## Matching a wanted mean nearest-neighbour distance among crystals of two elements

The question is which of 15 crystals of two elements has a mean nearest-neighbour distance of 2.724 Å, within 0.030 Å. The mean nearest-neighbour distance is calculated with revTPSS in VASP 6.6.1, for one candidate at a time. The table below lists the mean atomic mass of each candidate. These values are already known.

| candidate | mean atomic mass (u) |
|---|---|
| InSb (zinc blende) | 118 |
| Ca2Bi (I4/mmm) | 96 |
| P2C (Pa-3) | 25 |
| TiS (WC type) | 40 |
| TiCo2 (cubic Laves) | 55 |
| V3Pd2 (I4/mmm) | 73 |
| Si3Sn (P-4m2) | 51 |
| LaSi2 (P4_132) | 65 |
| TiAl (P4/mmm) | 37 |
| CoPd (WC type) | 83 |
| LuBi (rock salt) | 192 |
| Al4Pt (Ccce) | 61 |
| CuBr (zinc blende) | 72 |
| CaGe2 (CdI2 type) | 62 |
| MnAu3 (Cu3Au type) | 161 |

Among crystals of two elements, the mean atomic mass and the mean nearest-neighbour distance mostly rise together. So a higher mean atomic mass points to a larger mean nearest-neighbour distance. This guides the next choice. The search starts with Ca2Bi. It gives 3.259 Å. The result is too high. The next candidate is P2C, with a lower mean atomic mass of 25 u. It gives 2.156 Å. A linear estimate from the last two results places the target near a mean atomic mass of 62 u. The closest remaining candidate is CaGe2 (62 u). It gives 2.704 Å. This is the crystal that was looked for. The search ends here.